## Which of the crystals that contain lead has the wanted elastic constant C33?

Our goal is an elastic constant C33 of 300 GPa, within 10 GPa, among 17 crystals that contain lead. We compute the elastic constant C33 of one candidate after another with MACE-MPA-0 in MACE. Previous calculations supply the formation energy for all candidates, which the table shows.

```
candidate    structure  formation energy (eV/atom)
Pb4TeSeS2          R3m                     -0.5106
PbGeO3             R32                     -1.3408
CoPb2TeSe2        P3m1                     -0.2498
Ba2RuPbO6       P4/mmm                     -1.8271
ZrHfNbPb3O9       P3m1                     -2.4793
ZnPb2Se3        I4/mmm                     -0.4633
ZrHfPb2O6       P4/mmm                     -2.6211
Ge3Pb            P-6m2                      0.1589
ZnPb6S7           R-3m                     -0.4992
CdSnPb4Te6       P-3m1                     -0.3901
SiSn2Pb            R3m                      0.2149
ScPb2AsO6       P4/mmm                     -1.7961
YPbPO           P4/mmm                     -1.2880
CdPbS2          P4/mmm                     -0.4644
NbRu2PbO6       P4/mmm                     -0.9625
CaAl2PbO6       P4/mmm                     -2.3621
Mg4SiPb            R3m                      0.0546
```

Earlier results on crystals that contain lead point to a trend: where the formation energy is higher, the elastic constant C33 is mostly lower. This trend guides the choice. First we calculate PbGeO3, which gives an elastic constant C33 of 191 GPa. The value is too low. Next comes CaAl2PbO6, whose formation energy of -2.3621 eV/atom is lower, and it gives 204 GPa. That is too low, so we turn to a crystal with a lower formation energy: ZrHfPb2O6, with -2.6211 eV/atom. It gives 307 GPa. This is the crystal we are looking for, so the search stops here.